At which thickness of a film with (110) faces does the density of states near the Fermi level of ZrAlC2 (P4/mmm) come to 0.609 states/eV per atom, within 0.003 states/eV per atom? I tried to answer this with PBEsol calculations in VASP 6.6.1. Only the following settings could be computed: 4.6, 6.8, 9.1 and 11.4 Å.

At 4.6 Å, the result is 0.387 states/eV per atom. Because I had started at an extreme setting and fallen short, there was only one direction left to go. I moved to 6.8 Å and obtained 0.581 states/eV per atom. Right direction, not far enough. The next run, at 9.1 Å, gives 0.608 states/eV per atom. That is close enough to the target of 0.609 states/eV per atom, so the search ends after three runs.